Dependence of the maximum zone-centre phonon frequency without LO shift of ZnCdSe2 (R3m) on the biaxial strain in the (0001) plane

Calculations with Stillinger-Weber, performed in LAMMPS 22 Jul 2025, are used to find the biaxial strain in the (0001) plane at which ZnCdSe2 (R3m) has a maximum zone-centre phonon frequency without LO shift of 298.8 cm⁻¹, allowing a deviation of 1.0 cm⁻¹. Calculations are available only at the settings 0, +1.5, +3 and +4.5 %.

A first calculation at 0 % gives a value of 317.9 cm⁻¹.

First run: extreme setting, value too high. Only the settings on one side remain, so +1.5 % comes next. Result: 312.0 cm⁻¹.

A linear estimate from the last two results places the target near +4.9 %. The closest setting that can be used is +4.5 %, and it yields 298.4 cm⁻¹.

The result falls within the tolerance, which ends the search after three runs.